Using Quantum ESPRESSO with PBE, a series of runs is made to locate the biaxial strain in the (010) plane at which the strain normal to the plane of ZrTiPb2O6 (Pmm2) matches 0.9 % to within 0.2 %. Calculations can be run only at the following settings: -2.4, -1.2, +1.2 and +2.4 %.

The first run, at +1.2 %, gives -0.8 %.

The value so far is too low. Since a crystal that is stretched in a plane usually gets thinner across it, the next setting lies on the side this indicates, and -2.4 % gives 1.7 %.

The last two points, joined by a straight line, meet the target at around -1.2 %. Taking the nearest available setting, -1.2 %, the result is 0.8 %.

With 0.8 % at -1.2 %, the target of 0.9 % is met. The search is complete after three runs.